The search looked for a band gap of 1.758 eV, within 0.300 eV, among 13 elemental crystals. Each candidate was calculated in turn in VASP at the rev-vdW-DF2 level. Earlier calculations had given the mean nearest-neighbour distance for each candidate, listed in the table below.

| candidate | mean nearest-neighbour distance (Å) |
|---|---|
| Si (I4_1/amd) | 2.49 |
| H (Cmce) | 0.75 |
| Sn (hcp) | 3.34 |
| Ta (fcc) | 2.97 |
| S (P3_221) | 2.08 |
| N (P6_3/mmc) | 1.11 |
| O (P3_221) | 1.45 |
| S (C222_1) | 1.97 |
| C (Fmmm) | 1.42 |
| H (Cmmm) | 0.75 |
| Rb (I4/mmm) | 4.81 |
| P (Pm-3m) | 2.45 |
| Se (P2_1/c) | 2.38 |

Earlier results for elemental crystals showed that those with a larger mean nearest-neighbour distance mostly had a smaller band gap, and this guided the choice of candidates. First, H (Cmmm) was taken, giving a band gap of 8.159 eV. Since the value exceeded the target, the next candidate was Ta, with a larger mean nearest-neighbour distance of 2.97 Å. Its result was 0.000 eV. The straight line through the last two points reached the target at a mean nearest-neighbour distance near 2.49 Å. The next candidate was therefore Si, whose mean nearest-neighbour distance is 2.49 Å. It gave 0.000 eV. Since the value fell short of the target, the next candidate was S (C222_1), with a smaller mean nearest-neighbour distance of 1.97 Å. Its result was 1.681 eV. The crystal therefore met the requirement, and the search stopped here.